Which biaxial strain in the (100) plane gives NbWS4 (Cm) a density of 6.572 g/cm³, within 0.030 g/cm³? Calculations with PBE+D3(BJ), carried out in VASP 6.6.1, settle this. Runs can be carried out at -2.4, -1.2, 0, +1.2 and +2.4 %, and at no other setting.

At 0 %, the first calculation gives 6.308 g/cm³. The value so far is too low. It is known that stretching a crystal usually lowers its density. The next run therefore uses −1.2 %, which gives 6.441 g/cm³. A linear estimate based on the two most recent runs gives about −2.4 %. The nearest setting available is −2.4 %, and the result there is 6.573 g/cm³. This lies within the tolerance of the target, and the search ends.

All runs discussed so far are collected in the following table, in the order of their execution.

```json
[
  {"strain (%)": 0, "density (g/cm³)": 6.308},
  {"strain (%)": -1.2, "density (g/cm³)": 6.441},
  {"strain (%)": -2.4, "density (g/cm³)": 6.573}
]
```